## Finding a specified bulk modulus among crystals that contain zinc

We look for a crystal among 11 crystals that contain zinc whose bulk modulus is 24.1 GPa, to within 6.0 GPa. Each candidate is calculated separately with PBE+D3(BJ), using the unnamed code.

For each candidate, the mean nearest-neighbour distance is known from previous calculations, as listed here.

| candidate | structure | mean nearest-neighbour distance (Å) |
|---|---|---|
| ZnH2O2 | P-3m1 | 1.20 |
| Mg2ZnSi3N6 | Cm | 1.78 |
| ZnBeTeSe | Pmm2 | 2.46 |
| MgZnCl4 | C2/m | 2.48 |
| MgZnH4O4 | C2/m | 1.20 |
| ZnO | zinc blende | 1.98 |
| MgZn2Si3N6 | Cm | 1.78 |
| ZnSiCS | R3m | 1.95 |
| ZnO | P4_2/mnm | 1.95 |
| ZnSn3O4 | Pmm2 | 2.12 |
| ZnSnO2 | Pm | 2.04 |

Previous results for crystals that contain zinc suggest a rule we can use here: a larger mean nearest-neighbour distance mostly comes with a lower bulk modulus. We pick candidates accordingly. The first calculation, for ZnSnO2, gives 47.0 GPa. That is too high, so a crystal with a larger mean nearest-neighbour distance is next: ZnSn3O4, with a mean nearest-neighbour distance of 2.12 Å. It gives 32.2 GPa. The value exceeds the target. A candidate with a larger mean nearest-neighbour distance is ZnBeTeSe (2.46 Å), and its result is 27.0 GPa. The search is complete: this is the crystal we were after, found after three runs.